Pressure required for a target lattice parameter b in Si5Ge (Imm2)

For Si5Ge (Imm2), the pressure giving a lattice parameter b of 11.360 Å, within 0.010 Å, was sought. The runs used Tersoff in LAMMPS 22 Jul 2025. Runs were available for 0, 2, 4, 6 and 8 GPa, and only for these.

The search began at 0 GPa, which gave 11.602 Å.

4 GPa was run next and gave 11.452 Å. It lay on the side indicated by physics, since pressure usually shortens the lattice parameters and the value so far had been too high.

A straight line through the last two runs reached the target at about 6.5 GPa. The nearest available setting was 6 GPa, which gave 11.385 Å.

The direction was right but the target was not yet reached, so a run at 8 GPa followed, giving 11.323 Å.

Neither 6 GPa nor 8 GPa gave a result within the tolerance, although the target of 11.360 Å lay between their results and no available setting lay between them. The closest result was 11.385 Å, for 6 GPa. A straight line between the two results reached the target at about 6.8 GPa.